At what biaxial strain in the (001) plane does the density of BaNiSnTe4 (I-4) reach 6.17 g/cm³, to within 0.01 g/cm³? We answer this with calculations using PET-MAD-S 1.6 in UPET 0.3.1. The calculations can be carried out only at the following settings: -0.75, 0, +0.75 and +1.5 %.

We begin at 0 % and obtain 6.23 g/cm³.

It is known that stretching a crystal usually lowers its density. With the present result too high, that points us towards +1.5 %, and the calculation there gives 6.12 g/cm³.

A linear estimate from the last two runs puts the target at roughly +0.82 %. The nearest setting we can use is +0.75 %, and there the result is 6.17 g/cm³.

This lies within the tolerance, so we are finished after three runs.